Among 11 crystals of space group I4/mmm that contain oxygen, a crystal with a minimum direct gap of 2.026 eV, within 0.050 eV, was sought by calculating the minimum direct gap of one candidate after another with PBE in CP2K 2026.2. The formation energy of each candidate is known from earlier calculations and is listed in the following table.

```
candidate   formation energy (eV/atom)
Zr2N2O                           -2.17
RbAgO                            -0.77
Sr3Zr2O7                         -3.18
Ti3Bi4O12                        -2.03
La2MgO4                          -3.03
Sc2SeO2                          -2.88
Ba2PbO4                          -1.98
SrLi2Ta2O7                       -2.88
Zr2Pb3O7                         -2.14
Ta2PbAs2O9                       -1.82
Li2MgSb2O7                       -1.41
```

In earlier results for crystals of space group I4/mmm that contain oxygen, the minimum direct gap mostly falls as the formation energy rises, and this relation guided which candidate came next.

The search begins with Ti3Bi4O12, which gives 2.228 eV.

The value being too high, the search turns to Ta2PbAs2O9, which has a higher formation energy (-1.82 eV/atom). Its calculated value is 2.014 eV.

This crystal is therefore the one that was sought, and the search ended there.